# Searching crystals of four elements for a target maximum zone-centre phonon frequency without LO shift

Using MACE-MPA-0 in MACE, we calculated the maximum zone-centre phonon frequency without LO shift for one candidate at a time in order to find which of 9 crystals of four elements reaches 224 cm⁻¹ within 20 cm⁻¹.

The following table gives the known mean atomic mass of each candidate.

| candidate | structure | mean atomic mass (u) |
|---|---|---|
| ScAlCO | P6_3mc | 24.99 |
| LuScAs2O8 | I-4m2 | 41.48 |
| SrCdFeBi | I4/mmm | 116.21 |
| MnCoNiS4 | Imma | 42.97 |
| AlIn3Cu4O8 | P2/m | 47.10 |
| Ti3PdSi2Ge2 | Pm | 56.43 |
| Pd2PtIrGe4 | Pm | 111.33 |
| Cu3AgAu2Sn2 | Amm2 | 116.23 |
| La2TiFeO6 | Fm-3m | 47.75 |

The selection relied on a trend seen in earlier results for crystals of four elements, in which a higher mean atomic mass usually accompanies a lower maximum zone-centre phonon frequency without LO shift.

The search started with Ti3PdSi2Ge2, yielding 282 cm⁻¹.

With the result above the target, the search moved to Pd2PtIrGe4, whose mean atomic mass is higher at 111.33 u, and obtained 222 cm⁻¹.

This crystal thus satisfies the target of 224 cm⁻¹ and concludes the search.